Locating a crystal of a given formation energy among crystals of space group P4/mmm

Which of 9 crystals of space group P4/mmm reaches a formation energy of -2.626 eV/atom within 0.100 eV/atom? We answer this by calculating each candidate in turn with PBE in CP2K. For every candidate, we know the mean atomic mass in advance, as the table shows.

| candidate | mean atomic mass (u) |
|---|---|
| TaWGe4 | 109.22 |
| W2SiN | 102.44 |
| Lu2ScAlO6 | 51.79 |
| HfTaC2 | 95.87 |
| SrZrSnPbO6 | 60.07 |
| NaLaTi2S6 | 45.00 |
| Pd2SiGe | 78.39 |
| La2AlNiO6 | 45.95 |
| Zn3CdTe2S2 | 78.48 |

The search draws on earlier results for crystals of space group P4/mmm, in which the formation energy is mostly higher where the mean atomic mass is higher.

1. Our first calculation, on W2SiN, returns 0.847 eV/atom.
2. Too high. The next candidate, La2AlNiO6, has a lower mean atomic mass (45.95 u) and yields -2.662 eV/atom.

This crystal meets -2.626 eV/atom, and the search concludes.